### Searching among crystals of space group C2/m that contain selenium for a given density

The task was to find which of 15 crystals of space group C2/m that contain selenium had a density of 7.77 g/cm³, within 0.20 g/cm³. The density was calculated with SevenNet-0 in SevenNet 0.13.0 for one candidate at a time. The mean atomic mass of each candidate was already known and is listed in the following table.

| candidate | mean atomic mass (u) |
|---|---|
| KAg3Se2 | 87 |
| Zn6Te5Se | 92 |
| CdPb5Se6 | 135 |
| Hf2Te2SeS | 121 |
| Li2Se3C | 44 |
| Mg6Te5Se | 72 |
| Pb6Se5O | 138 |
| TaNbAl2Se8 | 80 |
| Sb4Te3Se3 | 111 |
| Ti2NiSe2S2 | 54 |
| Cs2Ni2PdSe4 | 90 |
| La8TeSe2SO8 | 78 |
| KNa3Se2 | 44 |
| Ge3Sb2Te3Se3 | 98 |
| Ge6SeS5 | 56 |

Since earlier results for crystals of space group C2/m that contain selenium mostly paired a higher mean atomic mass with a higher density, this was used to decide which candidate to try.

1. The search began with TaNbAl2Se8. Its density came out as 5.97 g/cm³.
2. The value was too low. The next candidate therefore had a higher mean atomic mass: Sb4Te3Se3, with 111 u, which gave 5.78 g/cm³.
3. For Sb4Te3Se3, the result went the wrong way, against the rule of thumb. The mean atomic mass was therefore not the whole story, and the search continued. To bring the value up, a candidate with a higher mean atomic mass was needed. The choice was Pb6Se5O, at 138 u, and its result was 7.99 g/cm³.
4. A linear estimate from the last two results placed the target at a mean atomic mass of about 135 u. The nearest candidate left was CdPb5Se6 (135 u), which gave 7.75 g/cm³.

Since this was close enough to 7.77 g/cm³, this crystal was the one looked for and the search ended after four runs.